At what biaxial strain in the (001) plane does AgO (P4_2/mmc) have a Fermi velocity of 3.58 ×10⁵ m/s, within 0.01 ×10⁵ m/s? Calculations with r2SCAN in VASP 6.6.1 answer this. Runs exist for -1.6, -0.8, 0, +0.8 and +1.6 % only.

Starting at −1.6 % yields 3.44 ×10⁵ m/s. Too low a value at the very first setting, which lies at one end of the range, leaves settings on one side only. Of these, −0.8 % is tried next and gives 3.51 ×10⁵ m/s. On a straight line through the previous two results the target falls at about 0.00 %. Running at 0 %, the nearest setting, gives 3.58 ×10⁵ m/s. The search is complete after three runs, since the result lies within the tolerance.

In the table that follows, each run is given in the order it was carried out.

| strain (%) | mean Fermi velocity (×10⁵ m/s) |
|---|---|
| −1.6 | 3.44 |
| −0.8 | 3.51 |
| 0 | 3.58 |